The task is to pick out, among 13 crystals that contain hafnium, one with a minimum direct gap of 2.81 eV, within 0.20 eV. Each candidate is calculated in turn with mBJ in VASP 6.6.1. The structures themselves were not optimized in this step but had already been relaxed with LDA.

For every candidate, the mean atomic mass is known in advance and given in the following table.

| candidate | mean atomic mass (u) |
|---|---|
| Hf5SiN8 (I-4) | 73.8 |
| HfSiSnO6 (P2) | 46.8 |
| Li2HfMoO6 (R-3) | 38.4 |
| Hf2TiSiO8 (I-4m2) | 46.7 |
| Hf2GeN4 (P2_1/m) | 69.4 |
| SrCaHf2O6 (I-42m) | 58.1 |
| HfHg2Se4 (I-4) | 127.9 |
| ZrHfSi2O8 (I-4m2) | 37.8 |
| ZrHfO4 (P-4m2) | 55.6 |
| ZrHf2TiS8 (P-42m) | 62.7 |
| Hf2SiGeO8 (C2/m) | 48.8 |
| HfSi2O6 (C222) | 36.7 |
| HfO2 (P4_2/nmc) | 70.2 |

In earlier calculations on crystals that contain hafnium, a higher mean atomic mass has mostly been accompanied by a smaller minimum direct gap, which gives the search a sensible direction.

The search starts with Hf2TiSiO8, which gives 4.96 eV. That is too high, so the next candidate should have a higher mean atomic mass: Hf2GeN4, with 69.4 u. It gives 2.76 eV. With that, the target of 2.81 eV is met within the tolerance, and the search has found its crystal after two runs.